One candidate at a time, PBE+D3(BJ) calculations in VASP 6.6.1 give the change in volume per atom of 10 point defects in crystals that contain selenium, until one reaches 1.05 % within 0.10 %.

Earlier calculations provide the distances to the site's neighbours below for the candidates.

| candidate | crystal structure | defect | mean distance to neighbours (Å) |
|---|---|---|---|
| WMoSe2S2 | P3m1 | Sc-doped, cell of 24 atoms | 2.549 |
| TaSnSe4 | P2/m | Bi-doped, cell of 24 atoms | 2.866 |
| Bi2Sb2Se3S3 | R3m | As-doped, cell of 30 atoms | 2.938 |
| Sb2Te2Se | R-3m | Cl-doped, −0.8% biaxial strain in the (0001) plane, cell of 35 atoms | 3.073 |
| PtSnSe2S2 | P2/m | Rh-doped, cell of 24 atoms | 2.455 |
| NbW2MoSe8 | Pmm2 | Cl-doped, cell of 24 atoms | 2.472 |
| W4SeS7 | Cm | P-doped, cell of 24 atoms | 2.421 |
| ZrTiSe2S2 | P-3m1 | 12.5% P | 2.433 |
| In2SeS | P-6m2 | 6.25% Cd | 2.612 |
| W2Mo2Se5S3 | P3m1 | V-doped, cell of 36 atoms | 2.471 |

Among point defects in crystals that contain selenium, a larger distance to the site's neighbours has mostly gone with a larger change in volume per atom in earlier results. The search uses this as a guide.

The search begins with P-doped W4SeS7, at -0.79 %. Since the value falls short of the target, In2SeS with 6.25% Cd follows, with a larger distance to the site's neighbours (2.612 Å) and a result of -0.29 %. This is too low, so a crystal with a larger distance to the site's neighbours is next: Bi-doped TaSnSe4, at 2.866 Å. It gives 1.10 %. With the target of 1.05 % met within tolerance, this crystal ends the search. In total, three runs were made.